### Which strain along [0001] under uniaxial stress gives TiSi2C3 (P3m1) the mean nearest-neighbour distance I wanted

I searched for the strain along [0001] under uniaxial stress at which the mean nearest-neighbour distance of TiSi2C3 (P3m1) comes to 1.903 Å, with a tolerance of 0.001 Å, running r2SCAN in VASP 6.6.1. For this I'm restricted to runs at -3, -2, -1 and 0 %.

I started at 0 % and got 1.912 Å.

At this point the value is too high. Since stretching a crystal usually moves its atoms apart, I moved to −1 %, which gave 1.903 Å. This is close enough to 1.903 Å, so no further runs were needed.